## The density of states near the Fermi level of crystals of space group Imm2 that contain carbon and the search for a target value

A density of states near the Fermi level of 0.10 states/eV per atom, within 0.01 states/eV per atom, is the target. The 9 candidates are crystals of space group Imm2 that contain carbon, and each is calculated individually with LDA in SIESTA 5.4.2. Each crystal structure had first been relaxed using PBE.

The following table lists the mean atomic mass, which is known for every candidate.

```
candidate  mean atomic mass (u)
HfTaWC3                      97
Zr2HfCN2                     67
SiGe8C                       62
TaVWC3                       75
TaNbWC3                      82
ZrHf2CN2                     81
Si3Ge2C                      40
TiTa3NbC5                    74
TiTaWC3                      75
```

Earlier results for crystals of space group Imm2 that contain carbon point to a relation between mean atomic mass and density of states near the Fermi level. A higher mean atomic mass mostly comes with a higher density of states near the Fermi level. The search is guided by this relation. The first candidate, Si3Ge2C, gives 0.08 states/eV per atom. Since the result is too low, SiGe8C is chosen next for its higher mean atomic mass of 62 u. It yields 0.10 states/eV per atom. The target was 0.10 states/eV per atom, and this result lies within the tolerance. This crystal is therefore the one that was sought.